At which share of In replaced by Ga does the density of In2AsP (P-4m2) come to 4.920 g/cm³, within 0.020 g/cm³? Calculations with PBE in the unnamed plane-wave code answer this. Runs can only be set up at the following settings: 0, 25, 50, 75 and 100 %.

The search begins at 100 %, which gives 4.582 g/cm³.
Since the starting setting was an extreme one and its result came out too low, the search can only move in one direction. Trying 50 % gives 4.838 g/cm³.
Drawing a straight line through the last two results gives an estimate of about 34 %. We run at 25 %, the nearest available setting, and get 4.919 g/cm³.
The target of 4.920 g/cm³ is now met within the tolerance, and the search is complete.

To summarise, the next table shows all of these runs in the order they were performed.

```
share replaced (%)	density (g/cm³)
100	4.582
50	4.838
25	4.919
```